At which strain along [110] under uniaxial stress does the uniaxial stress of SrC2 (I4/mmm) reach −3.038 GPa, within 0.300 GPa? Calculations with PBE in GPAW answer this. We can run the calculation at -3, -1.5, +1.5 and +3 % only.

The calculation at +1.5 % comes first. It gives 1.178 GPa.
The value so far is too high. We know that more stretching needs more tensile stress. So the next setting is −1.5 %. It gives −1.406 GPa.
The last two runs give a straight line. It reaches the target at about −3.4 %. We run at −3 %, the nearest setting, and get −3.080 GPa.
That is close enough. The search took three runs.